### Finding a density match among crystals of four elements

Target: density of 6.2 g/cm³, tolerance 0.1 g/cm³, among 10 crystals of four elements. Density is computed per candidate, using PBEsol in VASP. Mean atomic mass, already available, per candidate:

```
candidate,mean atomic mass (u)
LaTa2AgO7 (P4/mmm),66
Al3Ga2In5As10 (Pm),77
ScAlB2N4 (P3m1),19
Sr4MgZr3O10 (I-4m2),45
BaAl2SnO6 (I-42m),41
Ag4SiGeSb4 (Amm2),102
Zr6AlGaCo (P-6),78
TiAlBi2O6 (Fm-3m),59
HfZnSi2O7 (C2),37
ZrHf2GeO8 (C222),54
```

Among crystals of four elements, earlier results link a higher mean atomic mass to a higher density in most cases. The search uses this to pick the next candidate.

Starting point Ag4SiGeSb4, result 7.3 g/cm³.

The result is above target, so Zr6AlGaCo, with a lower mean atomic mass of 78 u, is next. It gives 6.7 g/cm³.

The last two points, joined by a straight line, reach the target at mean atomic mass ≈ 58 u. Next TiAlBi2O6 (59 u): 8.6 g/cm³.

Against expectation, TiAlBi2O6 lands further from the target. So mean atomic mass is not the only factor. Result too high. Next candidate ScAlB2N4, mean atomic mass 19 u, lower than before. Result 3.5 g/cm³.

Straight-line estimate for mean atomic mass: 40 u. Of the remaining crystals, BaAl2SnO6 (41 u) comes closest. Result 6.1 g/cm³.

This crystal meets the target within tolerance. The search stops here.